At which pressure does the volume per atom of Ga8Se5S3 (P3m1) come to 23.452 Å³, within 0.080 Å³? Runs with HSE06+D3 in VASP 6.6.1 were made to find out. Runs were possible only at the following settings: 0, 0.5, 1 and 2 GPa.

The search began at 0 GPa, which gave 23.970 Å³. The result up to this point was too high, and pressure lowers the volume per atom. The search therefore went on with 0.5 GPa, which gave 23.411 Å³. That met the target of 23.452 Å³ within the tolerance, so the search stopped. Interpolated between the runs, exactly 23.452 Å³ would have been reached at about 0.463 GPa.